Search over biaxial strain in the (100) plane for a chosen density of Y2AgGe2 (P4/mbm)

The density of Y2AgGe2 (P4/mbm) was to be brought to 6.46 g/cm³, within 0.01 g/cm³, by choosing the biaxial strain in the (100) plane. Each run used PBE in VASP. Runs were possible only at -1, 0, +1 and +2 %.

At 0 %, the first run gave 6.53 g/cm³.

It is known that stretching a crystal usually lowers its density. Because the current value was too high, +1 % was chosen next. It gave 6.46 g/cm³.

The result fell inside the tolerance, so no further runs were made. The search took two runs.